Using revPBE in FLEUR MaX-R8.1, the density of states near the Fermi level is calculated for one candidate after another, in order to find which of 9 crystals of the Cu3Au type reaches 1.133 states/eV per atom within 0.020 states/eV per atom. All calculations use crystal structures that had previously been relaxed with PBE. The mean atomic mass is known for every candidate and is given in the following table.

| candidate | mean atomic mass (u) |
|---|---|
| ZrIr3 | 166.97 |
| Fe3Pt | 90.65 |
| HfIr3 | 188.79 |
| CrIr3 | 157.16 |
| TaIr3 | 189.40 |
| FeIr3 | 158.13 |
| Ni3Pt | 92.79 |
| Fe3Co | 56.62 |
| Fe3Pd | 68.49 |

The choice is guided by earlier results for crystals of the Cu3Au type: where the mean atomic mass is higher, the density of states near the Fermi level mostly takes a smaller value.

Starting with HfIr3, the calculated density of states near the Fermi level is 0.717 states/eV per atom.

As the value falls short of the target, the next candidate should have a lower mean atomic mass. This is CrIr3, at 157.16 u, which gives 0.727 states/eV per atom.

The result lies below the target. The next choice is therefore Fe3Pt, whose mean atomic mass of 90.65 u is lower. Its result is 1.095 states/eV per atom.

The value is too low. Taking Fe3Pd next, whose mean atomic mass is 68.49 u and thus lower, gives 1.132 states/eV per atom.

As this agrees with the target value of 1.133 states/eV per atom within the tolerance, this crystal is the one sought.